### Selecting a crystal from the crystals that contain sulfur by its maximum zone-centre phonon frequency without LO shift

Calculations with the unnamed code at the r2SCAN+D3(BJ) level were carried out candidate by candidate to find which of 10 crystals that contain sulfur has a maximum zone-centre phonon frequency without LO shift of 298.03 cm⁻¹ within 10.00 cm⁻¹. Earlier calculations provide the volume per atom for every candidate, as summarized below.

| candidate | volume per atom (Å³) |
|---|---|
| H6C14SN2OF2 (P-1) | 11.0 |
| BiSBr (Pnma) | 27.5 |
| GaS (P6_3/mmc) | 21.6 |
| ScGaAu2S4 (P-3m1) | 21.0 |
| SnS2 (R-3m) | 23.0 |
| SiS2 (I-42d) | 21.6 |
| GeSnSe2S2 (Pm) | 23.0 |
| ZrS3 (P2_1/m) | 20.8 |
| Bi2TeS2 (R-3m) | 28.9 |
| InS (R3m) | 26.4 |

Among crystals that contain sulfur, a larger volume per atom has mostly gone with a lower maximum zone-centre phonon frequency without LO shift in earlier results, and the choice of candidates is guided by this.

The search starts with SiS2, which yields a maximum zone-centre phonon frequency without LO shift of 552.84 cm⁻¹.

As the result is too high, SnS2 was taken next because of its larger volume per atom, 23.0 Å³, and it gives 362.47 cm⁻¹.

With the result above the target, we turned to InS, whose volume per atom of 26.4 Å³ is larger, and found 296.22 cm⁻¹.

With this result, the search has found the crystal it was looking for, after three runs.